# Search over strain along [001] under uniaxial stress for the target volume per atom of ZrTiMo2Si4 (Pmm2)

Runs with r2SCAN in VASP determine at which strain along [001] under uniaxial stress the volume per atom of ZrTiMo2Si4 (Pmm2) equals 15.915 Å³, within 0.010 Å³. The available runs cover -2, -1, 0, +1 and +2 % and no other settings.

The search begins at -1 %, with a result of 15.704 Å³. Because stretching a crystal usually gives it more volume, a result that is too low points to 0 % as the next setting. That run gives 15.775 Å³. A straight line through the last two runs reaches the target at about +2.0 %. The nearest available setting is +2 %, which gives 15.911 Å³. The target of 15.915 Å³ is met within the tolerance, so no further run is needed.

The table below gives each run in turn, in the order in which it was made.

| strain (%) | volume per atom (Å³) |
|---|---|
| -1 | 15.704 |
| 0 | 15.775 |
| 2 | 15.911 |